We seek the strain along [0001] under uniaxial stress at which CdPbTeSe (R3m) has a uniaxial stress of -0.60 GPa, within 0.06 GPa. The answer comes from PET-OMat-S calculations in UPET. Only the settings -1.6, -0.8, +0.8 and +1.6 % are available for runs.

We start at -0.8 %. The result is -0.37 GPa.

A value that is too high calls for a change of setting. Since more stretching needs more tensile stress, the change went toward -1.6 %. This gave -0.59 GPa. This is close enough to the target of -0.60 GPa. The search stops here.